## Identification of a crystal with a target density among crystals that contain silver

Calculations with r2SCAN+D3(BJ) in the unnamed code are used to search 9 crystals that contain silver for one with a density of 5.426 g/cm³, within 0.100 g/cm³. Only one candidate is calculated at a time. Below, each candidate is listed together with its known mean atomic mass.

| candidate | structure | mean atomic mass (u) |
|---|---|---|
| Ca3Ag3AsP2 | P-62m | 64.5 |
| LiIn2AgTe4 | I-4 | 106.9 |
| Ca3Ag3Bi2P | P-6 | 99.2 |
| InAg6Sn | P4/mmm | 110.1 |
| AgBr | zinc blende | 93.9 |
| LiTi2Ag | P4mm | 52.6 |
| Ca2AlAgS4 | I-42m | 42.9 |
| Ga2CuAgSe4 | I-4 | 78.3 |
| Al2CuAgS4 | I-42m | 44.2 |

Earlier results for crystals that contain silver show that those with a higher mean atomic mass mostly have a higher density. This is used to guide the choice of the next candidate.

1. The search is begun with Ca3Ag3Bi2P, for which 7.000 g/cm³ is obtained.
2. As the result is too high, Ga2CuAgSe4 is taken next, its mean atomic mass of 78.3 u being lower. The calculation gives 5.675 g/cm³.
3. This is too high, so a crystal with a lower mean atomic mass is taken next: Ca3Ag3AsP2, whose mean atomic mass is 64.5 u. It gives 5.378 g/cm³.

This crystal is therefore the one sought, and the search is ended.